Finding the strain along [001] under uniaxial stress at which HfPtS4 (P2/m) reaches a wanted minimum direct gap

For HfPtS4 (P2/m), we ask which strain along [001] under uniaxial stress gives a minimum direct gap of 1.725 eV, with a tolerance of 0.009 eV, and answer it with HSE06@PBE runs in GPAW. Before the calculations, the structures were relaxed using PBE+D3(BJ). Runs can be performed at -4.5, -3, -1.5 and 0 %, but not at any intermediate setting.

At 0 %, the first result is 1.779 eV. Starting from an extreme setting, the first result came out too high. This leaves the settings on one side only, and the next run, with −1.5 %, yields 1.726 eV. This matches the target of 1.725 eV within the tolerance, so the search ends.